# Finding a crystal with a set surface energy among films that contain tin

The task is to find which of 15 films that contain tin has a surface energy of 0.72 J/m², within 0.05 J/m². The surface energy is calculated one candidate at a time with SevenNet-0 in SevenNet.

From earlier calculations, the mean nearest-neighbour distance of each candidate is already known:

| candidate | crystal structure | film | mean nearest-neighbour distance (Å) |
|---|---|---|---|
| Sn2TeSe(11-20) | R-3m | 6.5 Å | 2.915 |
| Mg2SiSnN4(100) | I-4 | 7.1 Å | 1.860 |
| GaCo2Sn(110) | P4/mmm | 4.3 Å | 2.577 |
| Sn2Pb3Se3S2(11-20) | R-3m | 6.4 Å | 2.766 |
| GeSn(100) | Fmmm | 5.5 Å | 2.666 |
| ZnSnO3(0001) | R-3 | 9.5 Å | 2.002 |
| MgSnAs2(110) | I-42d | 8.6 Å | 2.619 |
| HfSn3O8(010) | Cmmm | 3.4 Å | 2.052 |
| Ni3Sn4(001) | C2/m | 15.0 Å | 2.574 |
| CuAuSn2(10-10) | P-3m1 | 3.7 Å | 2.666 |
| Li2Au3Sn(010) | C2/m | 8.4 Å | 2.738 |
| CuSnO2(100) | I4mm | 3.8 Å | 1.998 |
| Ni3Sn(0001) | P6_3/mmc | 8.4 Å | 2.529 |
| NiAuSn8(010) | C222 | 17.5 Å | 2.732 |
| ZnSnP2(110) | I-42d | 7.9 Å | 2.405 |

Earlier results for films that contain tin show that those with a larger mean nearest-neighbour distance mostly have a lower surface energy. That gives a sensible way to choose which candidate to try. Starting with MgSnAs2(110), the calculated surface energy is 0.47 J/m². Too low, so the next choice is a crystal whose mean nearest-neighbour distance is smaller. That is ZnSnP2(110), at 2.405 Å, and it comes out at 0.54 J/m². Drawing a straight line through the last two points, the target should lie near a mean nearest-neighbour distance of 1.855 Å. The closest remaining candidate is Mg2SiSnN4(100) at 1.860 Å, which gives 2.50 J/m². The result is above the target. I therefore moved to a crystal with a larger mean nearest-neighbour distance, namely HfSn3O8(010) (2.052 Å), which gives 1.50 J/m². So the search ends here with no hit. It is worth seeing how that conclusion is reached. The results and the guiding rule together say the wanted crystal should have a mean nearest-neighbour distance between 2.052 Å and 2.405 Å, and when I checked the candidates we had not run yet, none of them fell between those values. The closest result was ZnSnP2(110)'s, at 0.54 J/m².